Which of 12 crystals that contain potassium has a longitudinal speed of sound of 2.5 km/s, to within 0.1 km/s? Each candidate is calculated in turn with PBE in GPAW 26.7.0.

Known values of mean atomic mass for the candidates are as follows.

| candidate | structure | mean atomic mass (u) |
|---|---|---|
| K2NaYF6 | Fm-3m | 30.41 |
| KNa | CsCl type | 31.04 |
| RbKTe | half-Heusler | 84.06 |
| KNaH2 | P4/mmm | 16.03 |
| K3As | P6_3/mmc | 48.05 |
| K2NbBiO6 | Fm-3m | 47.61 |
| CsKSnCl6 | F-43m | 55.94 |
| K2MgI4 | I4/mmm | 87.16 |
| K3Bi | P6_3/mmc | 81.57 |
| K5Ca2P3 | I4/mmm | 36.86 |
| KCl | CsCl type | 37.27 |
| Rb2KScH6 | Fm-3m | 26.10 |

The choice is guided by earlier results for crystals that contain potassium: in these, the longitudinal speed of sound is mostly lower where the mean atomic mass is higher.

First, RbKTe is calculated: 2.7 km/s. Too high, so K2MgI4 is chosen next for its higher mean atomic mass of 87.16 u. Its result is 2.4 km/s. This crystal is therefore the one that was looked for, and no further candidates need checking.